## Tuning the volume per atom of MgO (rock salt) by biaxial strain in the (110) plane

Target: volume per atom of MgO (rock salt) at 9.50 Å³ ± 0.02 Å³. Variable: biaxial strain in the (110) plane. Method PET-OMat-S, program UPET. Runs are available only at -1, 0, +1 and +2 %.

Run 1, at +2 %: 9.96 Å³.
0 % was chosen next because stretching a crystal usually gives it more volume and the value so far is too high. It gives 9.64 Å³.
Estimate by straight line: −0.9 %. Next run at −1 %: 9.49 Å³.
That meets the tolerance. No further runs needed.

All runs described above, in the order they were made:

```
strain (%),volume per atom (Å³)
2,9.96
0,9.64
-1,9.49
```